Screening crystals of space group R3m for a target minimum optical phonon frequency

Out of 9 crystals of space group R3m, we want the one with a minimum optical phonon frequency of 18 cm⁻¹, within 3 cm⁻¹. Calculations use PET-MAD-S 1.6 in UPET and treat one candidate at a time. The bulk modulus of every candidate is already known from previous calculations. The values are collected here:

| candidate | bulk modulus (GPa) |
|---|---|
| Al3In2As3P2 | 66.30 |
| BSbAsP | 59.63 |
| Re3WTe4S4 | 73.88 |
| LaCuNCl | 63.11 |
| YScAl2N4 | 201.27 |
| Cs3RbLi2In2I12 | 13.19 |
| MgCd4Te5 | 36.87 |
| InCuSe2 | 55.05 |
| AlInP2 | 71.36 |

Previous results for crystals of space group R3m indicate that the minimum optical phonon frequency is mostly higher when the bulk modulus is higher. That helps us choose among the candidates.

Our first candidate, AlInP2, gives 78 cm⁻¹.

The value exceeds the target, so Cs3RbLi2In2I12, with a lower bulk modulus of 13.19 GPa, comes next and gives 17 cm⁻¹.

We have found the crystal we were looking for, after two runs.